The aim is to determine the pressure at which the mean nearest-neighbour distance of CaMgMn2Bi4 (Pmm2) reaches 2.923 Å to within 0.004 Å. The question is addressed through calculations with PBEsol in VASP. Runs were possible at 0, 2, 4 and 6 GPa only, and the discussion below is confined to these settings.

At 0 GPa, the initial calculation yields a value of 2.981 Å. At 4 GPa, the calculation gives 2.921 Å. This setting was selected because the preceding value was too high and because pressure usually brings the atoms closer together.

The deviation from the target is within the tolerance. The search is accordingly complete after two runs. Interpolation between the calculated points indicates that exactly 2.923 Å would correspond to a setting of about 3.87 GPa.